Among 12 crystals that contain cobalt, I searched for one with a volume per atom within 0.100 Å³ of 13.927 Å³, calculating the candidates one at a time with r2SCAN-L in VASP 6.6.1. Below, each candidate is listed with its known mean atomic mass.

```
candidate          mean atomic mass (u)
Co2IrSn3 (Cmmm)                  111.04
MnCoRhGe (F-43m)                  72.35
MnCoAuGe (F-43m)                  95.87
HfVCo2 (P4/mmm)                   86.82
CoSi (Pnma)                       43.51
CoSi2 (fluorite)                  38.37
MnCoIrGe (F-43m)                  94.68
MnCoPtGe (F-43m)                  95.40
VCo (CsCl type)                   54.94
HfV3Co4 (Im-3m)                   70.88
Co2ReGe (Heusler)                 94.18
Co6PdRu (Pmm2)                    70.14
```

Among crystals that contain cobalt, earlier results show that those with a higher mean atomic mass mostly have a larger volume per atom. I used this to guide the choice.

For the first candidate, Co2IrSn3, the volume per atom is 18.011 Å³. That is too high, so I turned next to a crystal with a lower mean atomic mass: VCo, whose mean atomic mass is 54.94 u. It gives 12.107 Å³. The linear estimate from the last two results is a mean atomic mass of about 72.23 u. Among the remaining crystals, MnCoRhGe with 72.35 u is nearest, and its result is 12.948 Å³. A straight line through the last two results puts the target at a mean atomic mass of about 92.62 u. Of the remaining candidates, Co2ReGe comes closest (94.18 u), and it gives 12.831 Å³. Here the result for Co2ReGe went against the rule of thumb, away from the target. Since the mean atomic mass does not settle it, the search continues. Since the result is too low, the next candidate has a higher mean atomic mass. I chose MnCoPtGe (95.40 u), which gives 13.941 Å³. So this is the crystal that the search was meant to find, reached after five runs.